For PdPt (R-3m), the goal is a Fermi velocity of 3.592 ×10⁵ m/s within 0.010 ×10⁵ m/s, and the biaxial strain in the (0001) plane that gives it is sought through PBEsol calculations in GPAW. Only the settings -3, -2, -1 and 0 % were available for the runs.

The first run, at 0 %, gives 3.460 ×10⁵ m/s.

Starting at the edge of the range produced a result that was too low. The search therefore continues on the one remaining side with -1 %, for which the calculation gives 3.502 ×10⁵ m/s.

From a linear estimate through the last two runs, the target lies near -3.1 %, so the next run is at -3 %, the closest setting available. It gives 3.710 ×10⁵ m/s.

Linear estimation from the last two runs gives about -1.9 %. At -2 %, the closest setting available, the result is 3.586 ×10⁵ m/s.

This is within the tolerance, and the search ends after four runs.